Calculations with PBE, carried out in CP2K, are used to find the biaxial strain in the (010) plane at which SiGeO4 (C2) has a volume per atom of 16.742 Å³, to within 0.050 Å³. At settings other than 0, +1, +2 and +3 %, no runs could be done.

A first run is made at 0 %. It gives 16.091 Å³. The current result is too low, and stretching a crystal usually gives it more volume. This fixes the side on which the next setting is chosen. At +1 % the calculation gives 16.390 Å³. A straight line through the last two runs reaches the target at about +2.2 %. The nearest available setting is +2 %, which gives 16.732 Å³. The result therefore agrees with the target of 16.742 Å³ within the tolerance, and no further run is needed.